### How the share of Zr replaced by Pt changes the electron affinity of Zr3Se2S4 (single layer)

In this example we search for a value of the share of Zr replaced by Pt. At that value, the electron affinity of Zr3Se2S4 (single layer) should be 4.54 eV, give or take 0.02 eV. We use HSE06@PBE in GPAW for every run. All structures had been relaxed in advance. That relaxation used r2SCAN, a different method. Keep in mind that only a few settings are available. They are 0, 33.3, 66.7 and 100 %.

We begin at 0 %. The first run gives 4.70 eV.

The first run sat at one end of the range of settings, and its result came out too high. That leaves settings on one side only. The next run, at 33.3 %, gives 4.55 eV. This value lies within the tolerance. The search ends after two runs.